Task: find the pressure at which the volume per atom of Tl3AsS3 (R3m) reaches 25.5 Å³, within 0.1 Å³. Each run calculates the volume per atom with PET-OMAD-S in UPET 0.3.1. Each run must use one of the following settings: 0, 0.5, 1 and 1.5 GPa.

A first run at 1 GPa yields 24.6 Å³.
The current value is too low. Since pressure lowers the volume per atom, the next run uses 0 GPa, which gives 25.5 Å³.
This is within the tolerance, so the search ends.